Using GPAW with LDA, runs at several values of the biaxial strain in the (0001) plane are made until the maximum atomic spin moment of Mn2Te3 (R-3c) is within 0.010 μB of 2.281 μB. All calculations start from structures that had already been relaxed with PBEsol. Runs are available only at the following settings: -1.6, -0.8, 0, +0.8 and +1.6 %.

The first calculation is done at 0 % and comes out at 2.417 μB. Too high so far. To find out which way to move, a second run is done at -1.6 %, with a result of 2.286 μB. That is within the tolerance of the target, so the search ends after two runs in total.